Question: at what pressure does the lattice parameter a of Zn5Se2S3 (R3m) reach 3.814 Å, within 0.002 Å? I answered this with PBEsol+D3(BJ) calculations in SIESTA. The setting can only take the values 0, 1, 2 and 3 GPa.

At 0 GPa the result is 3.830 Å. The last value is too high, and pressure usually shortens the lattice parameters. The next setting is therefore 2 GPa, with a result of 3.798 Å. Fitting a line through the last two results puts the target near 1.0 GPa. I ran the nearest setting, 1 GPa: 3.814 Å. That is close enough to 3.814 Å to be within the tolerance, so no further runs are needed.